# Which pressure gives NbW2Mo (Pm) the wanted mean nearest-neighbour distance?

The aim is a mean nearest-neighbour distance of 2.7598 Å for NbW2Mo (Pm), within 0.0010 Å, by changing the pressure. Each setting was calculated with PBE, using GPAW 26.7.0. Keep in mind that we can only run the calculations at 0, 2, 4 and 6 GPa, so the answer has to be one of those settings.

Starting at 0 GPa, the value is 2.7630 Å. The current result is too high, and pressure usually brings the atoms closer together. Putting those two together, the next setting to try was 2 GPa. It gave 2.7562 Å. The search ends without a match. The target of 2.7598 Å falls between the results for the neighbouring settings 0 GPa and 2 GPa, and both miss it by more than the tolerance. 0 GPa comes closest, with 2.7630 Å. Interpolating linearly, the target would be reached at roughly 0.9 GPa.